**A search among crystals of space group P4/mmm for a given density**

Among 11 crystals of space group P4/mmm, a crystal with a density of 10.242 g/cm³, within 0.300 g/cm³, is sought. Each candidate is calculated in turn with PET-OMAD-S using UPET. Each candidate is listed below with its mean atomic mass, which is already known.

```
candidate	mean atomic mass (u)
ZrTaAl2	81.5
HfSF2	62.1
HfAl2SnO6	44.7
InAg6Pb	121.2
KNaBr2	55.5
TaAsP	95.6
Cs2CuSbF6	56.5
CoMo	77.4
In2Pt8P	165.6
Al2NiPt	76.9
Ca2YPC	42.4
```

Earlier results for crystals of space group P4/mmm show that a higher mean atomic mass mostly comes with a higher density. This trend guides the choice of candidates.

The calculation for Al2NiPt, chosen first, gives a density of 9.726 g/cm³.

The value lies below the target, so ZrTaAl2, whose mean atomic mass is higher at 81.5 u, is calculated next. It gives 7.753 g/cm³.

For ZrTaAl2, the result departed from the target, in contrast to the expected trend. This shows that the mean atomic mass alone does not decide the result. The search continues. Since the value falls short of the target, a crystal with a higher mean atomic mass is chosen next. This is TaAsP, at 95.6 u, which gives 10.457 g/cm³.

The search ends here, since this crystal meets the target within the tolerance.